### Density of Ga2InN3 (Cm) as a function of share of Ga replaced by Al

The aim is to find the share of Ga replaced by Al for which Ga2InN3 (Cm) has a density of 6.1 g/cm³, with a tolerance of 0.1 g/cm³. Each run is a calculation with PBEsol+D3(BJ) in SIESTA. Keep in mind that runs exist for 0, 25, 50, 75 and 100 % only.

The search begins with a run at 50 %. The result is 5.7 g/cm³. That is too low, and one run alone does not show which way to go, so a second run is made at 100 %. It gives 4.9 g/cm³. The last two runs, joined by a straight line, point to about 25 %. The nearest available setting is 25 %. It gives 6.1 g/cm³. That is close enough to the target of 6.1 g/cm³, and the search ends after three runs.